Target: a volume per atom of 22.38 Å³ within 0.07 Å³ for Ge6Te2Se3S (C2/m). Variable: pressure. Calculations: PBEsol, GPAW 26.7.0. Only the settings 0, 1.5, 3 and 4.5 GPa are available for calculation.

The first run is at 4.5 GPa and gives 21.05 Å³. Result so far: too low. Known relation: pressure lowers the volume per atom. Next setting accordingly: 1.5 GPa. Value: 21.91 Å³. By a straight line through the last two points, the target lies at about -0.1 GPa. Next run at 0 GPa, the nearest possible setting, gives 22.40 Å³. The target is 22.38 Å³, and this result is within the tolerance. Total: three runs.